This entry determines, by calculations with PBEsol in VASP, the strain along [001] under uniaxial stress that brings the density of ZrCoBi (half-Heusler) to 10.333 g/cm³ within 0.004 g/cm³. Calculations are available at the following settings only: -1.5, -1, -0.5 and 0 %.

A first run at 0 % gives 10.305 g/cm³.

The value so far is too low. Since stretching a crystal usually lowers its density, the next setting is −0.5 %, which gives 10.335 g/cm³.

That result lies within the tolerance, and the search is complete.